At which biaxial strain in the (0001) plane does the minimum direct gap of AlGa2InO6 (P-3m1) come to 4.442 eV, to within 0.009 eV? Calculations with GLLB-SC in GPAW 26.7.0 are used to find out. Structures were taken from a prior relaxation with PBEsol. Settings other than -1, -0.5, 0, +0.5 and +1 % cannot be run.

Run 1 at +0.5 % gives 4.352 eV.

The result falls short of the target. A second run at −0.5 %, needed to establish the direction, yields 4.443 eV.

The deviation from the target is within the tolerance, which ends the search.

An interpolation between the runs places the exact value of 4.442 eV near −0.489 %.